How I picked one of the crystals of three elements for its maximum zone-centre phonon frequency without LO shift

I searched 10 crystals of three elements for a maximum zone-centre phonon frequency without LO shift of 191.08 cm⁻¹, with a tolerance of 20.00 cm⁻¹, calculating one candidate at a time with PBE in SIESTA 5.4.2. Here is the volume per atom for each candidate, taken from earlier calculations:

<table>
<tr><th>candidate</th><th>structure</th><th>volume per atom (Å³)</th></tr>
<tr><td>B3Sb2As</td><td>I-4m2</td><td>17.18</td></tr>
<tr><td>PbZrO3</td><td>P4mm</td><td>14.94</td></tr>
<tr><td>Sc2AlN3</td><td>P-3m1</td><td>10.53</td></tr>
<tr><td>ScTaS2</td><td>P-3m1</td><td>16.39</td></tr>
<tr><td>Na4PtO4</td><td>I4/m</td><td>13.94</td></tr>
<tr><td>BaInPt</td><td>P-6m2</td><td>30.39</td></tr>
<tr><td>SrCaO2</td><td>R-3m</td><td>15.79</td></tr>
<tr><td>LiInTe2</td><td>I4/mcm</td><td>29.69</td></tr>
<tr><td>Ga3AlAs4</td><td>Pmm2</td><td>24.03</td></tr>
<tr><td>SrAs2O6</td><td>P-31m</td><td>13.31</td></tr>
</table>

In earlier results for crystals of three elements, the ones with a larger volume per atom mostly had a lower maximum zone-centre phonon frequency without LO shift, which is what I used here.

The first candidate is BaInPt, and its maximum zone-centre phonon frequency without LO shift comes out as 150.08 cm⁻¹. The value is too low, so LiInTe2 is tried next for its smaller volume per atom of 29.69 Å³. It gives 189.54 cm⁻¹. This is the one, and the search ends here.